Searching crystals of four elements for one with the wanted minimum direct gap

To find which of 13 crystals of four elements has a minimum direct gap within 0.1 eV of 3.8 eV, I calculated the candidates in turn with r2SCAN, using the unnamed plane-wave code. I already had the formation energy of every candidate from previous calculations, listed below.

```json
[
  {"candidate": "Li2InBS4", "structure": "I-4", "formation energy (eV/atom)": -1.02},
  {"candidate": "AlGaCu2O4", "structure": "P-3m1", "formation energy (eV/atom)": -1.89},
  {"candidate": "BaTiAl2O6", "structure": "R32", "formation energy (eV/atom)": -2.94},
  {"candidate": "GaIn2BN4", "structure": "Pm", "formation energy (eV/atom)": -0.12},
  {"candidate": "BaSrTi2O6", "structure": "P4/mmm", "formation energy (eV/atom)": -3.43},
  {"candidate": "GaIn2Cu3O6", "structure": "C2/m", "formation energy (eV/atom)": -1.37},
  {"candidate": "MgCd2HgS4", "structure": "I-42m", "formation energy (eV/atom)": -0.88},
  {"candidate": "Sr4SnPbO8", "structure": "C2/m", "formation energy (eV/atom)": -2.43},
  {"candidate": "Al4HgAs4Se", "structure": "R3m", "formation energy (eV/atom)": -0.57},
  {"candidate": "Ba4MgZr5O15", "structure": "Cmmm", "formation energy (eV/atom)": -3.42},
  {"candidate": "SrPtS2O", "structure": "Cmcm", "formation energy (eV/atom)": -1.18},
  {"candidate": "AgGeBO4", "structure": "I-4", "formation energy (eV/atom)": -1.70},
  {"candidate": "Mg2Zn3CdO6", "structure": "Cm", "formation energy (eV/atom)": -1.95}
]
```

Earlier results for crystals of four elements show that those with a higher formation energy mostly have a smaller minimum direct gap, so I used that to guide my choice.

First up was GaIn2BN4, at 0.9 eV. Too low. Next I took Ba4MgZr5O15, whose formation energy is lower (-3.42 eV/atom), and got 3.8 eV. That makes this the crystal I was after, matching 3.8 eV closely enough.